Matching a target longitudinal speed of sound within a set of crystals of space group Immm

The question here is which of 13 crystals of space group Immm has a longitudinal speed of sound of 3.39 km/s, within 0.20 km/s, where the longitudinal speed of sound is calculated with PET-OMAD-S in UPET 0.3.1 one candidate at a time. Below, each candidate is shown with its mean atomic mass, known beforehand.

```
candidate	mean atomic mass (u)
HfTa2V2C5	70.2
Sc4AlN5	27.7
HfTa2C3	96.1
HfTiB4	44.9
Ba5Se4S	103.5
TiTa2C3	74.3
W3SiO8	59.0
ZrTa2C3	81.5
Li9BiSb2	42.9
ZrTi2C3	37.2
SnPb4S5	110.8
WSi3O8	33.0
Sn3SbAs2	104.6
```

To pick candidates, we rely on what earlier results for crystals of space group Immm show: those with a higher mean atomic mass mostly have a lower longitudinal speed of sound. For Sn3SbAs2, the first candidate, the calculation yields 3.71 km/s. Because the result is too high, we choose SnPb4S5 next, whose mean atomic mass of 110.8 u is higher. Its value is 3.46 km/s. That matches the target of 3.39 km/s closely enough, and this crystal is the one the search was after.